## A search for a target lattice parameter c of Zn2GaCuS4 (I-42m) by adjusting the share of S replaced by Br

The question here is which share of S replaced by Br brings the lattice parameter c of Zn2GaCuS4 (I-42m) to 10.87 Å within 0.01 Å. It is answered with MACE-MPA-0+D3(BJ) calculations in MACE 0.3.16. The choice is limited to 0, 6.25, 12.5 and 25 %, because runs were possible only at these settings.

We start at 6.25 %, which gives 10.68 Å.

This is too low, and one run does not show which way to go, so a second run is made at 25 %. It gives 10.87 Å. The difference from the target is within the tolerance, and the search was complete after two runs.